This search looks for the biaxial strain in the (001) plane that gives Au6PdPt (P4/mmm) a volume per atom of 17.55 Å³, within 0.02 Å³. Each run is a calculation with MACE-MPA-0 in MACE 0.3.16. The calculations could be run only at -2.4, -1.2, 0, +1.2 and +2.4 %.

The search begins at 0 %, which gives 17.38 Å³.

A known effect guides the next step: stretching a crystal usually gives it more volume. The value so far is too low. So the search moves to +2.4 %. That run gives 17.54 Å³. The value falls within the tolerance. With two runs, the search is complete.